In this search, the setting that changes is the biaxial strain in the (100) plane, and the goal is a density of 4.755 g/cm³ for YSc2AlN4 (C2/m), within 0.010 g/cm³. All runs use PET-OMat-S in UPET. Only the following settings can be computed: -2, -1, 0, +1 and +2 %.

A first calculation at 0 % yields 4.641 g/cm³. The value so far is too low. Since stretching a crystal usually lowers its density, the next setting to try is -2 %, on the side this points to. It gives 4.787 g/cm³. The target is now enclosed by the results at -2 % and 0 %. The next step is -1 %, between them, which yields 4.713 g/cm³. Here the search comes up empty. The results for -2 % and -1 % lie on either side of 4.755 g/cm³, and there is no setting between them to try. Neither is within the tolerance, though -2 % is the closer one, with 4.787 g/cm³. Joining the two results with a straight line gives an estimate of about -1.6 %.